# Screening films with (001) faces by electron affinity

Calculations with WC in Quantum ESPRESSO search 12 films with (001) faces for an electron affinity of 3.5 eV, within 0.1 eV, one candidate at a time. The structures we use had previously been relaxed with a different method, PBEsol. The following table reports the band gap of each candidate as known from earlier calculations.

```
candidate	crystal structure	film	band gap (eV)
MgWO4(001)	P2/c	9.9 Å	3.20
SiGe2H(001)	–	10 Å, H-capped, H at the surface	0.83
HfO2(001)	rutile	6.4 Å	4.23
TiO2(001)	I4_1/amd	12.0 Å	1.41
GeO2(001)	–	7 Å, Ge at the surface	0.59
SiGe2Br(001)	–	10 Å, H-capped, Br at the surface	0.59
ZrTiO4(001)	P2/c	10.2 Å	2.32
RbF(001)	rock salt	14.0 Å	4.98
Ba2PbO4(001)	I4/mmm	19.9 Å	1.33
ZrO2(001)	P2_1/c	10.4 Å	3.56
YNbO4(001)	P2/c	10.5 Å	3.51
Si(001)	diamond	9.5 Å, H-capped	1.18
```

The search draws on a trend among films with (001) faces: in earlier results, those with a larger band gap mostly show a smaller electron affinity.

For the first candidate, HfO2(001), the calculation gives 2.2 eV. Too low, so we pick a crystal with a smaller band gap. The choice is MgWO4(001), at 3.20 eV, which gives 4.0 eV. The linear estimate from the two latest results points to a band gap near 3.49 eV. The closest remaining candidate is YNbO4(001), at 3.51 eV, which yields 3.7 eV. A linear estimate calls for a band gap of about 3.72 eV. The nearest candidate still untried is ZrO2(001), at 3.56 eV, and its result is 3.5 eV. This meets the target of 3.5 eV, so this crystal is the one sought.